Among 8 crystals that contain chlorine, we seek one with a band gap of 5.66 eV to within 0.09 eV, calculating the band gap with HSE06 in Quantum ESPRESSO for one candidate at a time. The geometries used here were obtained from earlier relaxations with PBE+D3(BJ). Each candidate is listed below together with its mean atomic mass, which is known beforehand.

```
candidate	mean atomic mass (u)
ZrTiCl8 (P2)	42
MgCl2 (Pmma)	32
MgCl2 (P-4m2)	32
TiCl4 (P2/c)	38
HfTiCl8 (P2)	51
Na2CuBr2Cl (P3m1)	51
ScNbP2Cl2 (Pm)	45
ZrHfCl8 (P2)	55
```

The choice of candidates is guided by the observation, from earlier results for crystals that contain chlorine, that a higher mean atomic mass tends to coincide with a smaller band gap.

The initial calculation, for ZrTiCl8, returns a band gap of 3.73 eV.

With the value too low, a lower mean atomic mass is sought, and MgCl2 (Pmma) (32 u) is selected. It returns 5.67 eV.

This crystal therefore meets the criterion of 5.66 eV, and the search concludes after two runs.